## Reaching a target volume per atom in Hf8C5 (R-3m) through the share of Hf replaced by Ta

To find the share of Hf replaced by Ta at which Hf8C5 (R-3m) has a volume per atom of 13.552 Å³ (within 0.100 Å³), I ran PBEsol calculations in the unnamed plane-wave code. We can run the calculations at 0, 12.5, 62.5, 87.5 and 100 % and at no other setting.

Starting at 100 %, the result is 12.881 Å³.

The first result, taken at the outermost setting, was under the target. The search can only move one way from there, so 62.5 % followed, giving 13.493 Å³.

That is within the tolerance, so the search stops here.